SiGeO4 (Cmmm): adjusting the strain along [100] under uniaxial stress to reach a given volume per atom

We want to know the strain along [100] under uniaxial stress for which the volume per atom of SiGeO4 (Cmmm) comes to 8.94 Å³ within 0.01 Å³. Calculations with PBE, carried out in Quantum ESPRESSO, will tell us. You are limited to the settings 0, +0.5, +1 and +1.5 %, and no runs can be made at values in between.

As a starting point we take +0.5 %, and the result is 8.91 Å³. Since the value is too low and stretching a crystal usually gives it more volume, there is no need to test settings on the other side. The next run, at +1 %, produces 8.94 Å³. This result is within the tolerance, which completes the search.